# Finding the pressure that gives ZrHf2Se4S2 (Cm) the wanted density

The question here is what pressure brings the density of ZrHf2Se4S2 (Cm) to 6.545 g/cm³, to within 0.050 g/cm³. Calculations with PBE+D3(BJ) in VASP answer it. For this check, the available settings are 0, 2, 4 and 8 GPa, so the answer has to come from one of those.

Starting at 4 GPa gives 7.105 g/cm³. Pressure raises the density. Given that the value is too high, 0 GPa is the sensible next setting, and it gives 6.524 g/cm³. Good enough. The search ends here, after two runs in total.